Target: a band gap of 1.11 eV for ZrHfS4 (single layer), within 0.03 eV. Parameter: biaxial strain in its plane. Method: LDA in Quantum ESPRESSO. Calculations are available only at the following settings: -2, -1, 0, +1 and +2 %.

A first calculation at 0 % yields 0.99 eV. The value is too low, and the direction of change is not yet known, so a second run is made at -2 %, giving 0.72 eV. The linear estimate is +0.9 %. The next run is therefore at +1 %, and it gives 1.11 eV. This is within the tolerance, and the search ends.